The aim is to find, among 12 crystals that contain copper, one with a mean nearest-neighbour distance of 2.8740 Å, within 0.0300 Å. Candidates are calculated one by one with r2SCAN in VASP 6.6.1.

The mean atomic mass of each candidate is already known and is listed below.

<table>
<tr><th>candidate</th><th>mean atomic mass (u)</th></tr>
<tr><td>CdCu2SnTeSe3 (Cm)</td><td>90.3</td></tr>
<tr><td>Cu2HgI4 (P-42m)</td><td>119.3</td></tr>
<tr><td>SrCuSb (P6_3/mmc)</td><td>91.0</td></tr>
<tr><td>Cu3Ge (Pmmn)</td><td>65.8</td></tr>
<tr><td>Ba2Cu3AgO4 (C2/m)</td><td>63.7</td></tr>
<tr><td>Li3Cu5O4 (C2)</td><td>33.5</td></tr>
<tr><td>Rb2CuSbCl6 (Fm-3m)</td><td>56.9</td></tr>
<tr><td>CuSbF4 (R-3m)</td><td>43.5</td></tr>
<tr><td>CdCu2GeSe4 (I-4)</td><td>78.5</td></tr>
<tr><td>Al2Ni2Cu3Ag (Pmm2)</td><td>58.7</td></tr>
<tr><td>FeCu3 (Fm-3m)</td><td>61.6</td></tr>
<tr><td>Sr3Cu2O5 (Immm)</td><td>47.0</td></tr>
</table>

Earlier results for crystals that contain copper show that those with a higher mean atomic mass mostly have a larger mean nearest-neighbour distance. This guides the choice. Starting with Cu3Ge gives a mean nearest-neighbour distance of 2.5687 Å. The value is below the target, so SrCuSb comes next. Its mean atomic mass, 91.0 u, is higher, and its result is 2.8795 Å. This is the crystal sought, and the search ends.